For Zn3Ag (P-6m2), the density depends on the biaxial strain in the (0001) plane. The aim is a density of 8.291 g/cm³, within 0.020 g/cm³. We calculate it with r2SCAN in VASP. Calculations are available only at the following settings: 0, +1.2, +2.4 and +3.6 %.

The search starts at +3.6 %, which gives 8.048 g/cm³. The current value is too low. We recall that stretching a crystal usually lowers its density. This points to +1.2 % as the next setting, and the calculation gives 8.284 g/cm³. This lies within the tolerance of the target, so the search ends.